## The biaxial strain in the (001) plane needed for a given minimum optical phonon frequency of CaCl2 (fluorite)

Here I looked for the biaxial strain in the (001) plane that gives CaCl2 (fluorite) a minimum optical phonon frequency of 130.2 cm⁻¹, allowing a deviation of 1.0 cm⁻¹. All runs used AM05 in VASP. Since the calculations can only be done at 0, +1, +2 and +3 %, the question really comes down to which of these settings gets closest.

The first run, at 0 %, gives 147.0 cm⁻¹.

Starting at an extreme setting has a useful consequence here: the value was too high, so every remaining candidate lies on the same side. The next run used +2 % and returned 129.6 cm⁻¹.

Since this is within the tolerance, the search is finished, with two runs in total.